**Searching crystals of two elements for a chosen mean nearest-neighbour distance**

Among 11 crystals of two elements, we look for one with a mean nearest-neighbour distance of 2.148 Å, within 0.070 Å. The mean nearest-neighbour distance is calculated with SevenNet-l3i5 using SevenNet, for one candidate after another. The table below gives the known mean atomic mass of each candidate.

```
candidate     structure  mean atomic mass (u)
CaPd2       cubic Laves                    84
SiO2             P6_222                    20
FeB                Pnma                    33
K3Sb              Fm-3m                    60
Si11Sn               R3                    36
Re7Mo3             P3m1                   159
CuIr               R-3m                   128
Ag2Se      antifluorite                    98
NbRe3              Cmmm                   163
RhO2             rutile                    45
KBi2        cubic Laves                   152
```

The choice is guided by earlier results for crystals of two elements. In these, a higher mean atomic mass mostly comes with a larger mean nearest-neighbour distance.

1. The first candidate is Si11Sn, with a mean nearest-neighbour distance of 2.383 Å.
2. Too high. SiO2, with a lower mean atomic mass of 20 u, comes next. It yields 1.623 Å.
3. A straight line through the last two results puts the target at a mean atomic mass of about 31 u. Of the remaining candidates, FeB comes nearest, with 33 u, and gives 1.959 Å.

After three runs, it is worth taking stock. The rule behind the search, together with the values computed so far, places the wanted mean atomic mass between 33 u and 36 u. None of the candidates left to try has a value in that interval, so the search stops at this point. Of the crystals computed, FeB came closest, at 1.959 Å.